Among 10 crystals of space group P3m1 that contain phosphorus, we look for a minimum optical phonon frequency of 33.18 cm⁻¹, allowing 2.00 cm⁻¹. Candidates are calculated one after another with PBEsol in VASP 6.6.1. From earlier calculations, the candidates have the following values of mean nearest-neighbour distance.

| candidate | mean nearest-neighbour distance (Å) |
|---|---|
| GaIn2SbP2 | 2.51 |
| MgGePN | 2.02 |
| MgHg2AsP | 2.70 |
| LaAlP2 | 2.48 |
| YAlP2 | 2.45 |
| GaBAsP | 2.16 |
| ScAlP2 | 2.41 |
| InB2SbP2 | 2.15 |
| AlGa3P2N2 | 2.05 |
| Al3SbP2 | 2.41 |

Earlier results for crystals of space group P3m1 that contain phosphorus show that those with a larger mean nearest-neighbour distance mostly have a lower minimum optical phonon frequency, which guides our choice among them.

The first candidate is YAlP2, with a minimum optical phonon frequency of 51.71 cm⁻¹. The result is above the target. Next is GaIn2SbP2, with a larger mean nearest-neighbour distance of 2.51 Å, giving 42.89 cm⁻¹. The value is above the target. The next candidate should have a larger mean nearest-neighbour distance. MgHg2AsP has 2.70 Å, and it gives 32.56 cm⁻¹. The search ends here, since this crystal is the one that matches 33.18 cm⁻¹.